# A screen of crystals of space group I-4m2 by effective hole mass

Which of 11 crystals of space group I-4m2 has an effective hole mass of 4.49 mₑ, within 0.20 mₑ? The effective hole mass is calculated with PBE in VASP 6.6.1, one candidate at a time.

The following table collects the minimum direct gap of the candidates from earlier calculations.

| candidate | minimum direct gap (eV) |
|---|---|
| Zn4CdS5 | 1.69 |
| Mg5TeS4 | 1.92 |
| Mg5Te2S3 | 2.01 |
| La3Ti2N3O4 | 1.04 |
| Ga2TlP3 | 0.33 |
| Zn4CdSe5 | 0.93 |
| Zn4CdTe5 | 0.91 |
| ZrHfTiSiO8 | 3.66 |
| AlB2PN2 | 1.25 |
| Al2Ga3As5 | 0.72 |
| LuYV2O8 | 2.85 |

Earlier data on crystals of space group I-4m2 show a tendency that helps here. Those with a larger minimum direct gap mostly also have a larger effective hole mass, and the next candidate is chosen accordingly.

1. For Mg5TeS4, the first candidate, the calculated effective hole mass is 0.63 mₑ.
2. The value is too low. A larger minimum direct gap should help, so ZrHfTiSiO8 (3.66 eV) is next. Its result is 4.50 mₑ.

The search ends with ZrHfTiSiO8, whose value of 4.50 mₑ meets the target of 4.49 mₑ. It took two runs.